Calculations with PBEsol in Quantum ESPRESSO 7.5 show at which strain along [001] under uniaxial stress the phonon-limited hole mobility at 300 K along the stress of CdSe (zinc blende) comes to 61.70 cm²/(V s), within 2.00 cm²/(V s). For the mobility, the bands were fitted to HSE06 in VASP, and the electron–phonon couplings come from a GGA in Quantum ESPRESSO. We can compute results at -2.4, -1.6, -0.8 and 0 %, and at no other setting.

At -2.4 %, the first run yields 79.42 cm²/(V s). The search started from an extreme setting. That run gave a value that was too high. All remaining settings therefore lie on one side. The next choice was -1.6 %, which gave 65.82 cm²/(V s). The step helped but was too small. Going on to 0 % gives 49.75 cm²/(V s). The results at -1.6 % and 0 % lie on either side of the target. The next setting, -0.8 %, lies between them. It gives 55.41 cm²/(V s). The search ends without a match. The settings -1.6 % and -0.8 % are neighbours, and the target of 61.70 cm²/(V s) lies between their results. Neither result is within the tolerance. The closest is -1.6 %, with 65.82 cm²/(V s). A straight line between the two results reaches the target at about -1.28 %.

The following table gives every run, in the order of calculation.

<table>
<tr><th>strain (%)</th><th>phonon-limited hole mobility at 300 K along the stress (cm²/(V s))</th></tr>
<tr><td>-2.4</td><td>79.42</td></tr>
<tr><td>-1.6</td><td>65.82</td></tr>
<tr><td>0</td><td>49.75</td></tr>
<tr><td>-0.8</td><td>55.41</td></tr>
</table>